### Which of the crystals of space group Imm2 has the density of states near the Fermi level I was after

I wanted to find, among 13 crystals of space group Imm2, one with a density of states near the Fermi level of 0.260 states/eV per atom give or take 0.040 states/eV per atom. Each candidate was calculated in turn with PBEsol in GPAW.

I collected the volume per atom of the candidates from earlier calculations in this table:

| candidate | volume per atom (Å³) |
|---|---|
| ZrMoP2 | 15.957 |
| ScTaV2Re2 | 15.753 |
| ScNbFe2Mo2 | 14.881 |
| TaNbAsP | 16.295 |
| SrCaRu2O6 | 11.591 |
| Ga2BSb2As | 22.763 |
| TiTaNbN3 | 10.114 |
| AlCo2Cu2 | 11.432 |
| TaMoN2 | 10.272 |
| Ta2GeTe | 18.953 |
| GePb3C2 | 22.103 |
| CoCuAg | 12.963 |
| MoSi2C3 | 11.157 |

For crystals of space group Imm2, earlier results show that those with a larger volume per atom mostly have a lower density of states near the Fermi level, so I used that to guide the choice.

I began with CoCuAg. Its density of states near the Fermi level comes out at 1.378 states/eV per atom.

Since the value is too high, the next choice is Ga2BSb2As, whose volume per atom is larger at 22.763 Å³. The result is 0.076 states/eV per atom.

The straight line through the last two points hits the target around a volume per atom of 21.378 Å³. GePb3C2 is closest among the rest, with 22.103 Å³, and gives 0.160 states/eV per atom.

To bring the value up, Ta2GeTe is chosen for its smaller volume per atom (18.953 Å³). Result: 0.246 states/eV per atom.

So this crystal is the answer, after four runs.